This search covers 11 crystals of three elements. It seeks a band gap of 1.348 eV (tolerance 0.200 eV) and calculates it with HSE06@PBE in GPAW 26.7.0 for one candidate at a time. Before these calculations, each structure was relaxed with LDA. The mean atomic mass of each candidate is already known:

```
candidate,structure,mean atomic mass (u)
Hf5SiN8,I-4,73.8
GeSnTe2,Cm,111.6
NaNbO3,Pna2_1,32.8
GaNO4,P3_121,24.6
Al5InSb6,P31m,81.7
Zn3SeS2,Cc,56.5
KGe3P3,Pmc2_1,50.0
Mg4PbSe5,Imm2,69.9
In3BN4,P3m1,51.4
CsKO,half-Heusler,62.7
CaClF,half-Heusler,31.5
```

Earlier results show a pattern for crystals of three elements. Those with a higher mean atomic mass mostly have a smaller band gap, which guides the next pick.

The search starts with CaClF, which gives 8.235 eV. That is too high, so a crystal with a higher mean atomic mass is next: GeSnTe2, at 111.6 u. It gives 0.456 eV. Too low. Next comes Al5InSb6, with a lower mean atomic mass of 81.7 u, giving 1.481 eV. This crystal is the one looked for, found after three runs.